Adjusting biaxial strain in the (0001) plane to set the maximum atomic spin moment of FeCo3S8 (R-3)

Target: a maximum atomic spin moment of 0.78 μB (tolerance 0.01 μB) for FeCo3S8 (R-3), adjusted through the biaxial strain in the (0001) plane. Method: PBE, GPAW 26.7.0. The computed settings are restricted to -2, -1, 0, +1 and +2 %.

The search starts at 0 %, with a result of 0.83 μB.

The value is too high. To determine the direction of change, a second run at −2 % was made, which gives 0.78 μB. The deviation from the target of 0.78 μB is within the tolerance, and the search ends after two runs.